Among 12 crystals that contain nitrogen, we seek one with a maximum zone-centre phonon frequency without LO shift of 369.0 cm⁻¹ ± 20.0 cm⁻¹, computing candidates in turn with RPBE using VASP. The table gives the known mean atomic mass of every candidate.

\begin{tabular}{lr}
\hline
candidate & mean atomic mass (u) \\
\hline
ScAlN2 (P4/mmm) & 25.0 \\
GaN (wurtzite) & 41.9 \\
AlBAsN (R3m) & 31.7 \\
ZrN (rock salt) & 52.6 \\
GaN (NiAs type) & 41.9 \\
ScInN2 (R-3m) & 46.9 \\
HfN (rock salt) & 96.2 \\
MgSiN2 (P3m1) & 20.1 \\
Al3NiN (Pm-3m) & 30.7 \\
InN (rock salt) & 64.4 \\
NbN (rock salt) & 53.5 \\
MgSiSbN (P3m1) & 47.0 \\
\hline
\end{tabular}

Earlier results show that crystals that contain nitrogen with a higher mean atomic mass mostly have a lower maximum zone-centre phonon frequency without LO shift. The selection follows this trend.

The calculation begins with ZrN and yields 463.9 cm⁻¹.

This is too high, so a crystal with a higher mean atomic mass follows: InN (64.4 u), giving 236.5 cm⁻¹.

The linear estimate is a mean atomic mass of about 57.5 u. NbN, whose mean atomic mass is 53.5 u, comes nearest and gives 358.6 cm⁻¹.

This crystal fulfils the requirement, and the search is complete after three runs.